### Finding the biaxial strain in the (001) plane at which AlNi (CsCl type) reaches a target density

At which biaxial strain in the (001) plane does AlNi (CsCl type) attain a density of 6.11 g/cm³ within 0.01 g/cm³? I address this question with PBEsol in VASP. Only the settings -1.5, -0.75, 0, +0.75 and +1.5 % could be computed, so the answer has to be chosen from among them.

I begin at 0 %, where I find 6.06 g/cm³.

At this point my result was too low. It is known that stretching a crystal usually lowers its density, so the next setting I chose was -1.5 %, and it yielded 6.11 g/cm³. This matches the target of 6.11 g/cm³ within the tolerance, so I stopped the search after two runs.